Calculations with PBE in Quantum ESPRESSO are used to find out which biaxial strain in the (0001) plane brings the band gap of Al5In2Sb2As5 (R3m) to 0.302 eV, to within 0.004 eV. No settings other than -2, -1, 0, +1 and +2 % can be used in the calculations.

The value at +1 %, the first setting tried, is 0.217 eV. So far the value is too low, and one run cannot tell which way to go. The second run, at −1 %, gives 0.291 eV. The last step went the right way but not far enough, so the next run goes further, to −2 %. This gives 0.302 eV. Since this lies within the tolerance, no further runs are needed.